# Screening crystals that contain gold for a target effective electron mass

Calculations with PBEsol in VASP 6.6.1 are used to identify which of 10 crystals that contain gold has an effective electron mass of 0.16 mₑ, within 0.03 mₑ. The candidates are treated one at a time.

The following table lists the band gap of the candidates, taken from earlier calculations.

```
candidate     structure  band gap (eV)
AlAuS2            I-42d            0.7
CsLaAu4O8           I-4            1.3
K4AgAuP2             Cm            1.0
AlAuO3             C2/c            1.3
ScAuSn2O6          Pmm2            0.6
K4AgAuSbP            Cm            1.0
Zr2GaAuO6          Pmm2            0.6
Li3AuSe2           Cmme            1.3
Cs2Zr2Au2PN3       Fmm2            0.7
Li2CuAuO2          Fmmm            1.2
```

Within crystals that contain gold, earlier results show a larger effective electron mass mostly accompanying a larger band gap, which guides the selection.

For Li2CuAuO2, the first candidate, the calculated effective electron mass is 0.44 mₑ.

With the value too high, K4AgAuP2 is chosen next for its smaller band gap of 1.0 eV. Its result is 0.29 mₑ.

As the value exceeds the target, the next candidate is chosen with a smaller band gap. This is AlAuS2 (0.7 eV), which yields 0.14 mₑ.

Having reached the target after three runs, the search ends with this crystal.